# Setting the pressure for a target maximum atomic spin moment in Fe3Co2Cu7 (P-4m2)

We look for the pressure that gives Fe3Co2Cu7 (P-4m2) a maximum atomic spin moment of 2.52 μB, within 0.01 μB, using PBEsol calculations in VASP 6.6.1. The available runs cover 0, 4, 8 and 16 GPa and nothing in between.

A first run at 8 GPa returns 2.57 μB.

The result lies above the target, and one run cannot tell whether to raise or lower the setting. A second run at 16 GPa probes this and gives 2.52 μB. The value meets the target of 2.52 μB within the tolerance. The search is complete after two runs.